Crystals of four elements screened for a given effective electron mass

Calculations with GLLB-SC in GPAW were run one candidate at a time to find which of 8 crystals of four elements had an effective electron mass of 0.52 mₑ, within 0.01 mₑ. The geometries came from an earlier relaxation with rVV10. The table below gives the band gap for each candidate, taken from calculations made earlier.

| candidate | band gap (eV) |
|---|---|
| SnPb3TeSe3 (Pm) | 0.56 |
| GeSnBi4Se8 (C2/m) | 0.79 |
| GaB3P2N2 (Pmm2) | 1.40 |
| Ge4Sn4Te9S3 (P1) | 0.68 |
| Ge2Sn2Te3S3 (P2_1) | 0.63 |
| GeBi3SbTe7 (P3m1) | 0.73 |
| GeSnBi4S8 (C2/m) | 1.28 |
| Ge2Sn2TeS5 (P2_1) | 1.91 |

Previous results for crystals of four elements pointed to a larger effective electron mass in those with a larger band gap, and this served as the guide for the search.

The calculation for the first candidate, SnPb3TeSe3, gave 0.18 mₑ.

The result was below the target, and we moved to a larger band gap with GeSnBi4S8 (1.28 eV), which gave 0.26 mₑ.

The value fell short of the target, so the search turned to a crystal with a larger band gap, Ge2Sn2TeS5 at 1.91 eV. The result was 0.96 mₑ.

Drawing a straight line through the last two results gave a band gap of about 1.51 eV for the target. We chose GaB3P2N2, whose band gap of 1.40 eV was nearest among those left, and obtained 0.52 mₑ.

This was the crystal we had been looking for, and the search ended there.